Setting the biaxial strain in the (100) plane so that Mg2GeSnO6 (Cm) has the required in-plane stress

Find the biaxial strain in the (100) plane that brings the in-plane stress of Mg2GeSnO6 (Cm) to 2.97 GPa within 0.30 GPa. Calculations use PBEsol in VASP. The available settings are -1.6, -0.8, +0.8 and +1.6 %. Runs cannot be performed anywhere else.

Starting at +0.8 %, the calculation gives 1.55 GPa. So far the result is too low, and more stretching needs more tensile stress. This points to +1.6 %, where we obtain 3.03 GPa. This is within the tolerance of the target, so the search ends here.